## Finding the biaxial strain in the (001) plane that gives NiAs2 (Pnnm) the wanted strain normal to the plane

This memo records a search for the biaxial strain in the (001) plane at which NiAs2 (Pnnm) reaches a strain normal to the plane of -0.6 %, give or take 0.2 %. All runs use r2SCAN in VASP. Only the following settings can be run: -1.6, -0.8, +0.8 and +1.6 %.

Starting point: +1.6 %, with a result of -1.5 %. Status: the value is too low. From physics, a crystal that is stretched in a plane usually gets thinner across it. I therefore ran +0.8 % next, which returned -0.7 %. That is within tolerance, so I stopped there.